This search covers 14 crystals that contain titanium. The aim is a quasiparticle mass enhancement of 1.07, within 0.02, calculated with PBEsol+DMFT in w2dynamics 1.1.5 on the bands of Quantum ESPRESSO 7.5, one crystal after another. Before these calculations, another method, r2SCAN, relaxes the crystal structures. The calculations assume a paramagnet at 600 K.

For each candidate, the maximum lasting d-shell moment is already known from earlier calculations. The table collects these values.

\begin{tabular}{lrr}
\hline
candidate & structure & max. lasting moment of a d shell (μB) \\
\hline
TiV3Mn8 & P-4m2 & 0.461 \\
Ti2SiGe & P2\_1/c & 0.065 \\
Ti3NbAl12 & Im-3m & 0.180 \\
Ti2CoNi2Si4 & P3m1 & 0.066 \\
HfTiSi3Ge & C2 & 0.043 \\
TiTaCN & Pmm2 & 0.168 \\
Ti2TaWSi4 & Pmm2 & 0.124 \\
TiAg3 & P6\_3/mmc & 0.968 \\
Ti3AlN2 & P6\_3/mmc & 0.138 \\
Ti2VSi4Ge2 & C222 & 0.133 \\
Ti3Ru & Cmcm & 0.210 \\
TiTa & WC type & 0.189 \\
TiCu4Ag & F-43m & 0.305 \\
TiAlWMo & P4mm & 0.109 \\
\hline
\end{tabular}

Earlier results for crystals that contain titanium show that those with a larger maximum lasting d-shell moment mostly have a larger quasiparticle mass enhancement. This guides the choice of candidates. We begin the search at Ti2CoNi2Si4, which yields 1.13. Too high. We pick HfTiSi3Ge with a smaller maximum lasting d-shell moment of 0.043 μB and obtain 1.06. That settles it. This crystal is the one sought, found after two runs.